Which of 12 crystals of space group P6/mmm has an elastic constant C11 of 172 GPa, to within 20 GPa? The elastic constant C11 is calculated with PBEsol in the unnamed plane-wave code, one candidate at a time.

Values of mean nearest-neighbour distance for the candidates come from earlier calculations and are given below.

<table>
<tr><th>candidate</th><th>mean nearest-neighbour distance (Å)</th></tr>
<tr><td>MoO3</td><td>1.90</td></tr>
<tr><td>Mn3Ge2Sn</td><td>2.49</td></tr>
<tr><td>NaIn2</td><td>3.08</td></tr>
<tr><td>In2Ni3Sn</td><td>2.60</td></tr>
<tr><td>Cu3W4</td><td>2.48</td></tr>
<tr><td>TiNbB4</td><td>1.97</td></tr>
<tr><td>TaCu2</td><td>2.49</td></tr>
<tr><td>MoB2</td><td>1.96</td></tr>
<tr><td>SrGa2Au3</td><td>2.77</td></tr>
<tr><td>TaB2</td><td>2.00</td></tr>
<tr><td>BaPd5</td><td>2.76</td></tr>
<tr><td>SrPd5</td><td>2.74</td></tr>
</table>

In earlier results for crystals of space group P6/mmm, the elastic constant C11 was mostly lower where the mean nearest-neighbour distance was larger. This rule, limited to crystals of space group P6/mmm, informs the selection.

The search starts with TaCu2, whose elastic constant C11 comes out at 349 GPa.

Above the target, so the search moves to a larger mean nearest-neighbour distance. SrGa2Au3, with 2.77 Å, gives 112 GPa.

A straight line through the last two results puts the target at a mean nearest-neighbour distance of about 2.70 Å. Of those left, SrPd5 comes nearest (2.74 Å) and gives 188 GPa.

This crystal is the one sought. The search is complete after three runs.